Here we search for the strain along [010] under uniaxial stress that gives CoNi3Si8 (C2/m) a volume per atom of 12.85 Å³, within 0.01 Å³, using PBEsol in VASP 6.6.1. Keep in mind that runs can be done at -0.5, 0, +0.5 and +1 % and nowhere in between.

Start with -0.5 %: the result is 12.76 Å³. So far the result is too low. We know that stretching a crystal usually gives it more volume, so we move to +0.5 % and get 12.82 Å³.

A straight line through the last two runs reaches the target at about +1.00 %. The nearest available setting is +1 %, which gives 12.85 Å³. This meets the target within the tolerance, and the search ends.

The runs described above appear below in the same order as they were made.

| strain (%) | volume per atom (Å³) |
|---|---|
| -0.5 | 12.76 |
| 0.5 | 12.82 |
| 1 | 12.85 |